At which biaxial strain in the (0001) plane does the in-plane stress of Nb2C (CdI2 type) reach 4.9 GPa, within 0.5 GPa? We answer this with r2SCAN calculations in the unnamed plane-wave code. Calculations are available only at -1, -0.5, +0.5 and +1 %.

The first run, at -1 %, gives -5.3 GPa. -0.5 % is chosen next because the value is too low and more stretching needs more tensile stress. This run gives -2.6 GPa. Linear estimation from the two latest runs gives about +0.89 %. The nearest available setting is +1 %, which returns 4.9 GPa. The result is close enough to the target of 4.9 GPa, so no further runs are needed.